The aim is to find the biaxial strain in its plane at which the minimum direct gap of WMoS4 (single layer) reaches 1.914 eV, within 0.020 eV. Calculations with GFN1-xTB in tblite are used to answer this. Runs can be carried out at -1.5, -0.75, 0, +0.75 and +1.5 %, and at no other settings.

For the first run, at +0.75 %, the value obtained is 1.651 eV. The value is too low. Since one run alone does not indicate the direction, a second calculation follows at 0 %, yielding 1.756 eV. Since the last step did not go far enough, the setting is moved further in the same direction, to -1.5 %, where the result is 1.980 eV. According to a linear estimate from the last two runs, the target lies at about -1.06 %. A run at the nearest available setting, -0.75 %, gives 1.866 eV. The target 1.914 eV falls between the results for -1.5 % and -0.75 %, which are adjacent settings. Both miss the tolerance. Closest: -0.75 %, at 1.866 eV. A straight line between the two results crosses the target near -1.07 %.